The pressure is adjusted until the mean nearest-neighbour distance of Al2GaInO6 (R3) lies within 0.0010 Å of 1.9175 Å. Each run uses MACE-MPA-0 as implemented in MACE. Only the settings 0, 2.5, 5 and 7.5 GPa are accessible in the calculations.

The initial setting is 0 GPa. It gives 1.9251 Å. The last result was too high. The correction follows from the fact that pressure usually brings the atoms closer together. The next run was made at 2.5 GPa. This gave 1.9170 Å. The result meets the target of 1.9175 Å within the tolerance. No further run is needed, and the search ends after two runs.